At which pressure does Hf2CoNi2Si4 (Imm2) attain a volume per atom of 13.671 Å³, within a tolerance of 0.090 Å³? Calculations with PET-OMat-S in UPET are used to answer this. Calculations are available only at the following settings: 0, 3, 6 and 12 GPa.

At 0 GPa, the starting point, the calculation returns 15.504 Å³. With the value too high, the relation that pressure lowers the volume per atom determines the side on which to continue. The run at 6 GPa returns 14.160 Å³. The last step went in the right direction but not far enough, so the next run is made further on, at 12 GPa. It gives 13.694 Å³. The deviation from 13.671 Å³ is within the tolerance. The search is therefore complete after three runs.